The task: find the biaxial strain in the (0001) plane that gives AlIn3O6 (R3) a minimum direct gap of 1.78 eV, within 0.01 eV. We use PBE in Quantum ESPRESSO. The available runs use -1.6, -0.8, 0, +0.8 and +1.6 %, and nothing lies in between.

A first run at +0.8 % returns 1.61 eV.

The value is too low, but one run cannot tell us the direction. So we try +1.6 % and obtain 1.53 eV.

From a straight line through the last two points, the target lies at about −0.90 %. The nearest setting, −0.8 %, gives 1.74 eV.

A linear estimate gives about −1.26 %. Since −1.6 % is the nearest available setting, we run it and get 1.78 eV.

The search ends here, since the result matches 1.78 eV within the tolerance.

The following table collects all the runs from this section in the order of calculation.

| strain (%) | minimum direct gap (eV) |
|---|---|
| 0.8 | 1.61 |
| 1.6 | 1.53 |
| −0.8 | 1.74 |
| −1.6 | 1.78 |